# Searching crystals of three elements for a set band gap

Which of 11 crystals of three elements had a band gap of 0.558 eV, within 0.100 eV? We calculated one candidate after another with PW91 in SIESTA.

The table below lists the mean nearest-neighbour distance of each candidate from earlier calculations.

| candidate | structure | mean nearest-neighbour distance (Å) |
|---|---|---|
| TaAgO3 | R-3c | 2.0958 |
| LiPd2Ge | Heusler | 2.6446 |
| InCu2Ag | P3m1 | 2.6799 |
| CdPdP4 | Pc | 2.3154 |
| CsClO4 | F-43m | 1.8041 |
| LiTaO3 | Cmcm | 1.9167 |
| SiPbC2 | P3m1 | 2.0026 |
| LaScO3 | cubic perovskite | 2.2012 |
| ScPtBi | half-Heusler | 2.8342 |
| Cd2SeS | P4/mmm | 2.8174 |
| NbRuO4 | Cmmm | 2.0164 |

For crystals of three elements, a larger mean nearest-neighbour distance had mostly come with a smaller band gap in earlier results, so the search followed that trend. For the first candidate, InCu2Ag, the band gap came out as 0.000 eV. Since the result was too low, we chose LiPd2Ge, with a smaller mean nearest-neighbour distance of 2.6446 Å. It gave 0.000 eV. The value fell short of the target, so we moved to a smaller mean nearest-neighbour distance and took CdPdP4 (2.3154 Å), which gave 0.154 eV. This was too low, so the next candidate had a smaller mean nearest-neighbour distance: LaScO3, at 2.2012 Å. It gave 2.841 eV. The results from four runs and the search rule narrowed the mean nearest-neighbour distance of the wanted crystal to between 2.2012 Å and 2.3154 Å. No untried candidate fell inside those bounds, so the search ended without a find. The closest value obtained was 0.154 eV, for CdPdP4.